# In3Sn (Cmmm): the biaxial strain in the (010) plane required for a given in-plane stress

The biaxial strain in the (010) plane at which the in-plane stress of In3Sn (Cmmm) reaches -0.9 GPa, within 0.1 GPa, was determined by calculations with PBE in the unnamed code. The answer has to be looked for among -1.5, -0.75, +0.75 and +1.5 %, since runs are possible at these settings only.

A value of 0.5 GPa was obtained from the first run, at +0.75 %. It is known that more stretching needs more tensile stress. With the current value too high, the search was therefore moved to -0.75 %, where -0.6 GPa was found. A linear estimate from the last two runs puts the target at about -1.16 %, so the nearest setting available, -1.5 %, was used next. It gave -1.0 GPa. The tolerance is met by this value, so the search was concluded.

A complete list of the runs is given below, in chronological order.

```
strain (%)  in-plane stress (GPa)
0.75                          0.5
-0.75                        -0.6
-1.5                         -1.0
```